Here the question is which of 9 crystals of space group P-6m2 reaches a maximum atomic spin moment of 1.651 μB, within 0.100 μB. The candidates are calculated with PBE in CP2K, one at a time. The crystal structures were relaxed beforehand with PBEsol, a different method from the one used for these values.

We begin with what is already known. Earlier calculations provide the density of states near the Fermi level for every candidate, and these values are collected here.

```
candidate   DOS within 0.2 eV of the Fermi level (states/eV per atom)
MnGa2PbO6                                                        0.14
AlCo3                                                            0.72
MnGa2GeO6                                                        0.10
Nb4CrN5                                                          0.29
MnGa2SiO6                                                        0.13
MnGa2SnO6                                                        0.22
Ru4SiGe                                                          1.23
Co2NiIr                                                          1.16
Co2Pd2SiGe                                                       0.65
```

Since earlier results for crystals of space group P-6m2 show that a higher density of states near the Fermi level mostly goes with a smaller maximum atomic spin moment, we can use the density of states near the Fermi level to guide the choice. For the first candidate, MnGa2GeO6, the maximum atomic spin moment is 4.319 μB. This is above the target. A higher density of states near the Fermi level should help. AlCo3 has a density of states near the Fermi level of 0.72 states/eV per atom, and its result is 1.666 μB. With this result the search ends: this crystal is the one that was looked for.